Searching among crystals of space group P-43m for a given Young's modulus

Among 11 crystals of space group P-43m, we look for one whose Young's modulus is 689.53 GPa, to within 6.00 GPa. Each candidate is calculated in turn with PBE, using GPAW.

The table below lists the formation energy of each candidate, as known from earlier calculations.

| candidate | formation energy (eV/atom) |
|---|---|
| Si7C | 0.177 |
| Y4P2S3 | -1.383 |
| Rb4SnS4 | -0.963 |
| SiGe4Pb3 | 0.228 |
| K4SnS4 | -0.966 |
| Cs4SnS4 | -1.002 |
| GeC7 | 0.719 |
| Al4SbAs3 | -0.382 |
| Si7Sn | 0.078 |
| Al3GaSb4 | -0.174 |
| Ga3BP4 | -0.274 |

Earlier results for crystals of space group P-43m show that those with a higher formation energy mostly have a higher Young's modulus. This guides the choice of the next candidate.

The first candidate is Rb4SnS4, whose Young's modulus comes out as 16.58 GPa.

Since the value is too low, the next candidate is GeC7, with a higher formation energy of 0.719 eV/atom. Its result is 693.70 GPa.

Since the result is within the tolerance, the search has found its crystal.